Candidates: 11 crystals that contain gallium. The Young's modulus of each is calculated in turn with PET-OMAD-S in UPET until one reaches 46.39 GPa within 7.00 GPa. For each candidate, mean nearest-neighbour distance is already available from earlier calculations:

| candidate | structure | mean nearest-neighbour distance (Å) |
|---|---|---|
| Sc4GaN5 | I4/mmm | 2.1734 |
| GaInN2 | R-3m | 2.1890 |
| Al3Ga3InSb7 | Cm | 2.6617 |
| GaCdCu | Pmmm | 2.5525 |
| GaB2P3 | I-4m2 | 2.0475 |
| GaHgSbTe | R3m | 2.6763 |
| Al2GaCu3S6 | C2/m | 2.1884 |
| Ga3In5Sb5P3 | Pm | 2.5602 |
| AlGaAsP | I2_12_12_1 | 2.3876 |
| GaInS3 | Cm | 2.3957 |
| Sc3Ta3AlGaN2 | Amm2 | 2.2827 |

For crystals that contain gallium, earlier results show that those with a larger mean nearest-neighbour distance mostly have a lower Young's modulus. The next candidate is chosen on this basis. Al3Ga3InSb7 is calculated first. Its Young's modulus is 65.99 GPa. The last value is too high. Moving to a larger mean nearest-neighbour distance, the next candidate is GaHgSbTe, with 2.6763 Å. It gives 48.40 GPa. This crystal meets the target of 46.39 GPa within tolerance. The search ends after two runs.